For Ba (bcc), runs with r2SCAN in the unnamed code search for the pressure that brings the density to 8.5 g/cm³, within 0.3 g/cm³. Sampling is restricted to -1, 0, 0.9, 2.1, 4.5, 9, 15, 22.5 and 30 GPa, with nothing in between.

At -1 GPa, the first run gives 3.0 g/cm³.

So far the result is too low. Because pressure raises the density, the search turns to 4.5 GPa. The run there gives 5.0 g/cm³.

Following a straight line through the last two runs leads to about 14.12 GPa. At 15 GPa, nearest to that, the result is 7.3 g/cm³.

Drawing a straight line through the last two points puts the target near 20.48 GPa, so 22.5 GPa comes next and gives 8.5 g/cm³.

The target of 8.5 g/cm³ is met within the tolerance, and the search is complete after four runs.